**Data for crystals of space group P4mm: locating a given minimum direct gap**

The aim is to find which of 12 crystals of space group P4mm has a minimum direct gap of 1.0 eV, to within 0.1 eV. The minimum direct gap is calculated with rev-vdW-DF2 in Quantum ESPRESSO, one candidate at a time. The table below gives the volume per atom of each candidate, taken from earlier calculations.

| candidate | volume per atom (Å³) |
|---|---|
| PbZrO3 | 14.672 |
| PbTiO3 | 12.952 |
| GeSnS2 | 23.283 |
| SnPbO3 | 14.007 |
| Mg2CdPbO4 | 15.387 |
| LiSbO2 | 14.891 |
| CdSn5O6 | 18.008 |
| LiPO2 | 11.213 |
| MgSnS2 | 24.632 |
| LiBiO2 | 14.161 |
| LiAsO2 | 12.368 |
| ZnSn2O3 | 17.530 |

In earlier results for crystals of space group P4mm, a smaller minimum direct gap was mostly found where the volume per atom was larger. This relation, limited to crystals of space group P4mm, is used to select candidates. The search starts with PbTiO3, which gives 2.3 eV. The result is above the target, which points to a crystal with a larger volume per atom. GeSnS2, whose volume per atom is 23.283 Å³, gives 0.5 eV. Too low, so the search moves to a smaller volume per atom. CdSn5O6, at 18.008 Å³, yields 1.1 eV. This crystal matches the target within the tolerance and is the one sought.